At what pressure does the lattice parameter a of MnNiSi (P6_3/mmc) come to 3.933 Å, within 0.002 Å? Calculations with MACE-MPA-0 in MACE 0.3.16 provide the answer. Only a fixed set of settings could be run, namely 0, 1.5, 3 and 6 GPa.

The starting point was 3 GPa, where the value came out as 3.923 Å.

The last result was too low, and because pressure usually shortens the lattice parameters, the following run used 0 GPa. It returned 3.946 Å.

A linear estimate from the last two results puts the target near 1.7 GPa. I used the closest available setting, 1.5 GPa, which gave 3.934 Å.

This falls within the tolerance, and the search was complete.